We look for a crystal with a Fermi velocity of 4.97 ×10⁵ m/s, allowing 0.20 ×10⁵ m/s. There are 13 candidates, all crystals that contain molybdenum. The calculations use LDA in Elk, one candidate at a time. The structures come from an earlier relaxation with PBE.

Known values of the mean atomic mass for all candidates:

| candidate | mean atomic mass (u) |
|---|---|
| NbMo (Cmmm) | 94 |
| TaMo (Cmmm) | 138 |
| WMoSiN (Pmm2) | 80 |
| NbMo (CsCl type) | 94 |
| ZrW2Mo (P2/m) | 139 |
| TaMo (CsCl type) | 138 |
| MoAs (NiAs type) | 85 |
| MoC (rock salt) | 54 |
| TaMoC2 (P-3m1) | 75 |
| WMo (Imma) | 140 |
| NbMoN2 (P-6m2) | 54 |
| NbMo (Imma) | 94 |
| WMo (Cmmm) | 140 |

Earlier results for crystals that contain molybdenum show that a higher mean atomic mass mostly goes with a higher Fermi velocity. We use this to choose.

Start with TaMoC2. The result is 3.82 ×10⁵ m/s.

Below the target. The next candidate, NbMo (Cmmm), has a higher mean atomic mass of 94 u. It gives 7.61 ×10⁵ m/s.

Draw a straight line through the last two results. It meets the target at a mean atomic mass of about 81 u. So we try WMoSiN, whose mean atomic mass is 80 u. It gives 3.67 ×10⁵ m/s.

A straight line through the last two results puts the target at a mean atomic mass of about 85 u. Of those left, MoAs comes nearest, with 85 u. It gives 5.00 ×10⁵ m/s.

This crystal fits. The search stops here.